Which of 13 crystals of three elements has an effective hole mass of 0.511 mₑ, to within 0.050 mₑ? To answer this, the effective hole mass is calculated for individual candidates in turn, using optB88-vdW in VASP. All crystal structures had been relaxed with PBEsol before the present calculations were made. The candidates and their minimum direct gap, as obtained in earlier calculations, are listed in the table below.

```
candidate  structure  minimum direct gap (eV)
NaNbS2      P6_3/mmc                      1.4
NbBiO4          Cmmm                      1.4
SiGe3O8         C2/m                      2.2
MgCdSe2         P3m1                      1.3
Li3AsO4       Pmn2_1                      4.4
SiSn3O8         C2/m                      1.5
Al5InP6         Pmm2                      1.5
NaLiTe        P4/nmm                      2.4
Hf2SnO6        P-3m1                      3.2
Al5As3P2         R3m                      2.1
ZnCdSe2         P3m1                      0.7
ScAlN2        Pna2_1                      2.6
VCu3S4         P-43m                      1.4
```

The selection relies on a trend seen in earlier results for crystals of three elements: those with a larger minimum direct gap mostly have a larger effective hole mass. For Hf2SnO6, the first candidate, the calculated effective hole mass is 0.992 mₑ. The result lies above the target, so ScAlN2 is taken next because of its smaller minimum direct gap of 2.6 eV. It gives 0.866 mₑ. The linear estimate based on the last two results corresponds to a minimum direct gap of approximately 0.9 eV. The next candidate is therefore ZnCdSe2, with 0.7 eV, which gives 0.198 mₑ. To raise the result, the next crystal has a larger minimum direct gap: MgCdSe2, at 1.3 eV. Its calculation gives 0.349 mₑ. A linear estimate from the last two results places the target near a minimum direct gap of 1.9 eV. The closest remaining candidate is Al5As3P2, at 2.1 eV. Its result is 0.318 mₑ. The value for Al5As3P2 departs from the target in the direction opposite to that expected. Factors other than the minimum direct gap are therefore involved. The search is continued. With the result too low, a candidate with a larger minimum direct gap is selected, namely NaLiTe at 2.4 eV. It yields 0.488 mₑ. The search is therefore complete, with this crystal as the result after six runs.